This section records a search for the strain along [111] under uniaxial stress at which the uniaxial stress of Ni2CuSn (Heusler) equals −6.17 GPa to within 0.60 GPa. All runs used PET-MAD-S 1.6 in UPET 0.3.1. My runs can be set up at -2.4, -1.2, +1.2 and +2.4 % and nowhere else.

My first run was at +2.4 %, and the result is 4.63 GPa. So far the value is too high. Since more stretching needs more tensile stress, I moved to +1.2 %, which gives 2.52 GPa. A straight line through the two latest runs points to about −3.7 %. The nearest available setting is −2.4 %, where I obtained −6.49 GPa. This is within the tolerance, so I ended the search here.